Our aim was to find a candidate among 10 crystals of space group P4/mmm with a density within 0.4 g/cm³ of 7.2 g/cm³. The calculations were done one crystal at a time in VASP with optB88-vdW. To guide the search, the table shows the known mean atomic mass of each candidate.

| candidate | mean atomic mass (u) |
|---|---|
| TaCo2Rh | 100.43 |
| InMo3 | 100.67 |
| Ti3In | 64.61 |
| Hf3TiN4 | 79.92 |
| MgCo3O4 | 33.14 |
| Al2TeS | 53.41 |
| AgPt5 | 180.54 |
| Al5Ag | 40.46 |
| KFeF3 | 30.39 |
| SrNiO2 | 44.58 |

Among crystals of space group P4/mmm, earlier results show that a higher density is mostly found where the mean atomic mass is higher. This guided our choice.

The first candidate is SrNiO2, and its density comes out as 5.7 g/cm³. The result is too low. Ti3In, with a mean atomic mass of 64.61 u, is a candidate with a higher mean atomic mass, and it gives 5.9 g/cm³. This is lower than we want, so we went to Hf3TiN4, whose mean atomic mass of 79.92 u is higher. We get 11.8 g/cm³. In the end the search came up empty. To hit 7.2 g/cm³, we would need a crystal whose mean atomic mass is between 64.61 u and 79.92 u, going by the trend in our results and the rule we followed. There is no untried candidate in that range, so we stopped after three runs. The closest value we saw was 5.9 g/cm³, for Ti3In.